Which of 10 crystals that contain indium has a band gap of 1.01 eV, within 0.06 eV? The band gap is calculated for one candidate at a time with PBE+D3(BJ) in CP2K. Structures had previously been relaxed with PBE.

For each candidate the mean atomic mass is known beforehand:

```
candidate           mean atomic mass (u)
Al8GaInP10 (Cm)                       36
AlGa3In3As7 (R3m)                     79
In4CuAg (I422)                       105
Al2GaInSb4 (P-4m2)                    91
Al8GaInSb10 (Cm)                      81
ZnIn4CdO8 (F-43m)                     55
Ga3InO6 (Cm)                          42
InAs (rock salt)                      95
AlGaInP3 (Cc)                         51
In4CdAs4O (R3m)                       89
```

Earlier results for crystals that contain indium show that those with a higher mean atomic mass mostly have a smaller band gap, which guides the choice of candidates.

1. The first candidate, Ga3InO6, gives a band gap of 1.58 eV.
2. To lower the result, ZnIn4CdO8, with a higher mean atomic mass of 55 u, is calculated next: 1.00 eV.

The search ends here, as this crystal fulfils the requirement.